The question here is at which biaxial strain in the (110) plane the strain normal to the plane of NiO (rock salt) reaches −0.8 %, to within 0.2 %. We answer it with PBE calculations in GPAW 26.7.0. The available settings are -1.6, -0.8, +0.8 and +1.6 %. Any answer therefore has to be one of these values.

At −0.8 %, the starting point, the calculation yields 0.9 %.

The result so far is too high. Since a crystal that is stretched in a plane usually gets thinner across it, the next setting should lie on the side that corrects this, so we ran +0.8 %, which gave −0.9 %.

That is close enough to the target of −0.8 %, and no further runs were needed. In total the search took two runs.

If we interpolate between the runs, the setting for exactly −0.8 % comes out at about +0.711 %.